Using r2SCAN in VASP 6.6.1, we search for the biaxial strain in the (0001) plane at which the volume per atom of Ta3Nb2C5 (R-3m) lies within 0.01 Å³ of 11.19 Å³. We are restricted to the settings -1, -0.5, 0, +0.5 and +1 %, and no other runs can be performed.

At 0 %, the starting point, the result is 11.27 Å³.

So far the value is too high. Since stretching a crystal usually gives it more volume, the next setting should lie on the side that corrects this, and we therefore try −1 %, which gives 11.12 Å³.

The straight line through the two latest runs meets the target at about −0.53 %. Taking the nearest available setting, −0.5 %, we find 11.19 Å³.

The result is within the tolerance of the target, so we stop here, having made three runs.